Finding the biaxial strain in the (001) plane that gives ZrHfCo4Si4 (C2/m) a chosen density

At which biaxial strain in the (001) plane does the density of ZrHfCo4Si4 (C2/m) reach 7.649 g/cm³ within 0.010 g/cm³? Determined by calculations with PBE in SIESTA 5.4.2. The available settings are limited to -2.4, -1.6, -0.8 and 0 %.

The first run, at -1.6 %, gives 7.731 g/cm³. -0.8 % comes next, because the value is too high and stretching a crystal usually lowers its density. It yields 7.654 g/cm³. With 7.654 g/cm³ at -0.8 %, the target of 7.649 g/cm³ is met after two runs.